We sought the share of O replaced by N at which the lattice parameter c of Ba2TaFeO6 (P4/mmm) reaches 8.404 Å, within 0.004 Å, using PBE calculations in VASP 6.6.1. Within this study, runs can be made at 0, 4.17, 8.33 and 16.67 % and at no other setting.

We started at 0 %, which gives 8.481 Å. 4.17 % was tried next, because the first run, made at the end of the range of settings, gave a value that was too high and left candidates on one side only. It gave 8.477 Å.

That step was correct in direction but too short. At 16.67 %, further on, the result is 8.391 Å. The target lies between the results at 4.17 % and 16.67 %, so 8.33 % was tried next. It gives 8.404 Å. No further settings were tried, as this value falls within the tolerance. The search thus required four runs.